**Locating a wanted maximum zone-centre phonon frequency without LO shift among crystals that contain sulfur**

To find a maximum zone-centre phonon frequency without LO shift of 376.96 cm⁻¹, within 10.00 cm⁻¹, among 11 crystals that contain sulfur, we evaluate the candidates one at a time with PBE in the unnamed code.

Earlier calculations supply the mean nearest-neighbour distance for all candidates, and the table below lists them.

| candidate | structure | mean nearest-neighbour distance (Å) |
|---|---|---|
| ZnAg2SnS4 | I-42m | 2.4362 |
| LiTaS2 | P6_3/mmc | 2.3162 |
| Eu3Te2S | P-3m1 | 3.1156 |
| Nb2S5 | Cmmm | 2.3973 |
| Zn6TeSe4S | P3m1 | 2.4697 |
| Zn3Cd2Te2S3 | R3m | 2.5167 |
| Cd3TeS2 | P3m1 | 2.6091 |
| CdHgS2 | P3m1 | 2.5763 |
| Sn2TeS | P4/mmm | 3.0817 |
| BePbS2 | I4/mcm | 2.3983 |
| SrS | rock salt | 3.0284 |

For crystals that contain sulfur, earlier results link a larger mean nearest-neighbour distance to a lower maximum zone-centre phonon frequency without LO shift in most cases, and the search relies on this link.

We begin with LiTaS2 and obtain 609.56 cm⁻¹. To bring the result down, the next candidate is Cd3TeS2, whose mean nearest-neighbour distance of 2.6091 Å is larger. It gives 272.56 cm⁻¹. A straight line through the last two results puts the target at a mean nearest-neighbour distance of about 2.5184 Å. Of the candidates left, Zn3Cd2Te2S3 comes nearest with 2.5167 Å, and it gives 302.57 cm⁻¹. The value lies below the target, and Nb2S5, with a smaller mean nearest-neighbour distance of 2.3973 Å, comes next. The calculation yields 374.68 cm⁻¹. This meets the target of 376.96 cm⁻¹, so this crystal is the one sought.